### Finding a suitable substitution energy among point defects in crystals that contain aluminium

Here the question is which of 12 point defects in crystals that contain aluminium reaches a substitution energy of 2.24 eV, within 0.09 eV. The candidates are calculated with SevenNet-l3i5 in SevenNet 0.13.0, one at a time. Each candidate's distance to the site's neighbours has been calculated before, and the values are summarised below.

```
candidate   crystal structure                      defect  mean distance to neighbours (Å)
Al3GaAs3P                 R3m  Zn-doped, cell of 32 atoms                             2.44
Ti3Al                P6_3/mmc  Ge-doped, cell of 24 atoms                             2.84
Al2GaAsP2                P3m1  Zn-doped, cell of 24 atoms                             2.43
Al3B2As3P2                R3m  Si-doped, cell of 30 atoms                             1.99
Al2Fe6C                P4/mmm  Mo-doped, cell of 36 atoms                             2.03
Al2SbP                  P-4m2  Ge-doped, cell of 32 atoms                             2.50
AlGaInP3                 P3m1  Si-doped, cell of 36 atoms                             2.31
ScAl2N3                 P-3m1   S-doped, cell of 36 atoms                             2.35
AlIn5N6                  P3m1   C-doped, cell of 36 atoms                             2.13
TiAl                     C2/m  Nb-doped, cell of 36 atoms                             2.87
NbAl6W                   Cmmm  Sn-doped, cell of 32 atoms                             2.87
Al3InAs4               I4/mmm  Ge-doped, cell of 32 atoms                             2.71
```

For point defects in crystals that contain aluminium, a larger distance to the site's neighbours has mostly gone together with a lower substitution energy in earlier results. We use this to decide which candidate to try. Our first choice is Ge-doped Al3InAs4, and its substitution energy turns out to be 0.63 eV. As the value falls short of the target, a crystal with a smaller distance to the site's neighbours is chosen next. This is C-doped AlIn5N6, at 2.13 Å, and the result is 2.28 eV. Since the result lies within the tolerance of the target, this is the crystal we were searching for.